**Finding the biaxial strain in the (0001) plane that gives GeSn2Te2Se (P3m1) a prescribed volume per atom**

At what biaxial strain in the (0001) plane does the volume per atom of GeSn2Te2Se (P3m1) come to 27.844 Å³? A result within 0.030 Å³ is accepted, and each run is made with PBEsol in VASP 6.6.1. The settings at which a calculation may be performed are restricted to -0.5, 0, +0.5 and +1 %.

A starting value of 28.018 Å³ is obtained at +0.5 %.
The next setting is fixed by the observation that stretching a crystal usually gives it more volume. As the present value is too high, the run is made at 0 %. It gives 27.895 Å³.
Since the last step did not go far enough, -0.5 % is tried next, in the same direction. The result is 27.763 Å³.
The search is ended without success. Although 27.844 Å³ is bracketed by the results for -0.5 % and 0 %, both lie outside the tolerance. The best available setting is 0 %, with 27.895 Å³, while interpolation suggests that the target would be reached at about -0.19 %.